The aim is to find the biaxial strain in the (001) plane at which the strain normal to the plane of CsCdIF2 (Pmmm) reaches −0.9 %, to within 0.1 %. This is determined from calculations with PBE+D3(BJ) in CP2K. Runs can be carried out at -1, -0.5, +0.5 and +1 %, and nowhere in between.

The first run, at −1 %, gives 0.9 %.

At this stage the result is too high. It is known that a crystal that is stretched in a plane usually gets thinner across it, so the search moved to +0.5 %, which gave −0.5 %.

A linear estimate from the last two runs puts the target at roughly +0.93 %. The closest setting available is +1 %, and it gives −0.9 %.

As this is within the tolerance around the target, the search ends.